**Finding the biaxial strain in the (001) plane at which SrLi2Ta2O7 (I4/mmm) reaches a target minimum direct gap**

To determine at which biaxial strain in the (001) plane the minimum direct gap of SrLi2Ta2O7 (I4/mmm) comes to 2.57 eV (within 0.01 eV), we performed a series of AM05 calculations with Quantum ESPRESSO 7.5. The crystal structures used in these calculations had previously been relaxed at the PBE level. Runs can be carried out only at -1.2, 0, +1.2 and +2.4 %, with no intermediate settings.

Starting at +1.2 %, we obtain 2.51 eV. This is too low, and since a single run does not show which direction to take, a second run was made at +2.4 %, giving 2.45 eV. According to a linear estimate from the last two runs, the target is reached at about 0.0 %. At 0 %, the closest available setting, we find 2.57 eV. Since this is within the tolerance, the search is complete after three runs.